To find the pressure that brings the mean nearest-neighbour distance of Ga2O3 (R-3c) to 1.9438 Å (within 0.0009 Å), a series of PBE+D3(BJ) calculations was run in SIESTA 5.4.2. Runs are available only at 0, 1.5, 3 and 6 GPa.

Run 1 was made at 6 GPa and gave 1.9343 Å. So far the value is too low, and pressure usually brings the atoms closer together. On that basis 3 GPa is next. Outcome: 1.9438 Å. Result within tolerance: 3 GPa, giving 1.9438 Å. Runs made: two runs.